### Tuning the effective hole mass of CsMgCl3 (P6_3/mmc) by biaxial strain in the (0001) plane

The task in this entry is to find the biaxial strain in the (0001) plane at which the effective hole mass of CsMgCl3 (P6_3/mmc) comes to 2.41 mₑ, with a tolerance of 0.01 mₑ. I use PBE in CP2K 2026.2. I can only run calculations at the following settings: -0.5, 0, +0.5 and +1 %.

At 0 % the result is 2.34 mₑ.

This lies too low, but from one point I cannot tell which way the setting should move. A second run at -0.5 % gives 2.28 mₑ.

Drawing a straight line through the two latest results, I expect the target at roughly +0.58 %. The nearest setting I can use is +0.5 %. It gives 2.41 mₑ.

The result falls inside the tolerance, and I stop the search at this point.

Below, in order of execution, are all the runs covered in this entry.

```
strain (%)  hole mass (mₑ)
0                     2.34
-0.5                  2.28
0.5                   2.41
```